# The band gap of crystals that contain lithium: looking for a match

Here, 8 crystals that contain lithium are candidates for a band gap of 4.7 eV, with a tolerance of 0.1 eV. Their band gaps are calculated singly with r2SCAN, run in Quantum ESPRESSO, until one fits. Before these calculations, the structures were relaxed with a different method, LDA.

The candidates are listed below together with their mean atomic mass, which is known beforehand.

```
candidate,mean atomic mass (u)
LiBO2 (P3m1),12
Li2ScTa (Pmm2),60
LiZnN (half-Heusler),29
LiZnN (P-43m),29
KLi2BN2 (I4/mmm),15
Li2TaNbO6 (R3),38
LiLaTi2O6 (Pmm2),34
LiBS2 (P3m1),20
```

For crystals that contain lithium, earlier work suggests a general tendency: where the mean atomic mass is higher, the band gap is mostly smaller. The search makes use of this.

The first calculation, for Li2ScTa, yields 0.0 eV.

Since the value is too low, the next candidate should have a lower mean atomic mass. LiBS2, with 20 u, gives 1.0 eV.

The last result lies below the target, which points to a crystal with a lower mean atomic mass. LiBO2, at 12 u, produces 4.7 eV.

The result identifies this crystal as the one sought, which concludes the search.